### Screening of crystals of space group Pmn2_1 by minimum optical phonon frequency

Among 12 crystals of space group Pmn2_1, the aim is to find one whose minimum optical phonon frequency equals 23.49 cm⁻¹ to within 4.00 cm⁻¹. Candidates are calculated one after another with PET-OMat-S in UPET.

For each candidate, the bulk modulus is known from earlier calculations and is given below.

| candidate | bulk modulus (GPa) |
|---|---|
| HfNiSi2 | 145.60 |
| TiPdSi2 | 147.02 |
| NiRuSi2 | 190.20 |
| Ag2As2PBr | 36.42 |
| HfVO4 | 150.17 |
| Ti2Ag2SiGe | 119.15 |
| CaPbH4 | 36.42 |
| ZrGeO4 | 196.78 |
| ZrHfAs4 | 111.26 |
| ZrNiSiGe | 101.18 |
| Ti2SiC | 159.51 |
| CoCuSn2 | 94.48 |

Among crystals of space group Pmn2_1, a higher bulk modulus mostly goes with a higher minimum optical phonon frequency, according to earlier results. The search makes use of this. For NiRuSi2, the first candidate, the calculation gives 123.48 cm⁻¹. Because the result is too high, CaPbH4 is calculated next. Its bulk modulus of 36.42 GPa is lower, and it yields 26.05 cm⁻¹. With this result the search for a crystal matching 23.49 cm⁻¹ is complete.